### Setting the biaxial strain in the (001) plane to obtain a target minimum direct gap for CaSiO3 (cubic perovskite)

Using FLEUR MaX-R8.1 and LDA, we look for the biaxial strain in the (001) plane at which the calculated minimum direct gap of CaSiO3 (cubic perovskite) equals 5.098 eV, allowing a deviation of 0.020 eV. The crystal structures used here had been relaxed beforehand with HSE06. The calculations in this exercise can only be run at the following settings: -2.25, -1.5, -0.75 and 0 %.

We begin with a run at 0 %, which gives 4.979 eV. Run one took an extreme setting and fell short. Settings on one side are all that is left. Trying -1.5 % gives 5.216 eV. If we draw a straight line through the two most recent results, it meets the target near -0.75 %. We therefore run at -0.75 %, the closest setting we can use, and get 5.097 eV. This result is within the tolerance, which completes the search.

For reference, all of these runs are collected in the following table in the order they were made.

| strain (%) | minimum direct gap (eV) |
|---|---|
| 0 | 4.979 |
| -1.5 | 5.216 |
| -0.75 | 5.097 |